Searching crystals of space group Cm for a given Young's modulus

Target: a Young's modulus of 73.5 GPa, with a tolerance of 10.0 GPa, from a pool of 10 crystals of space group Cm. We calculate candidates one by one with MACE-MPA-0 in MACE 0.3.16.

The table shows the volume per atom of every candidate, taken from earlier calculations.

| candidate | volume per atom (Å³) |
|---|---|
| Al5InAs2P4 | 22.39 |
| Al3GaIn2Sb6 | 31.76 |
| TaNb3N4O4 | 14.06 |
| Ge7SnPb4 | 30.16 |
| CoNiPd2 | 13.36 |
| Ge2Sn2TeSe3 | 27.30 |
| Ta4Nb2C3 | 13.99 |
| Mg3Cd3Se4S2 | 27.41 |
| Ta5NbN3 | 13.61 |
| Si4Ge4SnPb3 | 27.14 |

Among crystals of space group Cm, a larger volume per atom has mostly gone with a lower Young's modulus in earlier results. That guides which candidate we try. The first calculation, for CoNiPd2, gives a Young's modulus of 182.6 GPa. Too high. We move to a larger volume per atom and take Al5InAs2P4, with 22.39 Å³, which gives 101.0 GPa. A straight line through the last two results puts the target at a volume per atom of about 25.43 Å³. The nearest remaining candidate is Si4Ge4SnPb3, at 27.14 Å³, and it gives 50.9 GPa. Look at the interval first. The rule and the results put the wanted volume per atom between 22.39 Å³ and 27.14 Å³. Then look at what is still untried: none of it lands in that interval. That leaves Si4Ge4SnPb3 as the closest result, at 50.9 GPa, after three runs.